Goal: the share of Sb replaced by Mg at which the lattice parameter c of Sb2TeSe2 (R-3m) reaches 29.14 Å, within 0.05 Å. Calculations with PET-MAD-S 1.6+D3(BJ) in UPET answer this. Only the settings 0, 7.14, 12.5 and 25 % are available for runs.

The first result, at 0 %, is 29.31 Å.

Since the first run, at an extreme setting, came out too high, settings on only one side are left. Next: 7.14 %, giving 29.17 Å.

This is within tolerance of the target, so the search ends.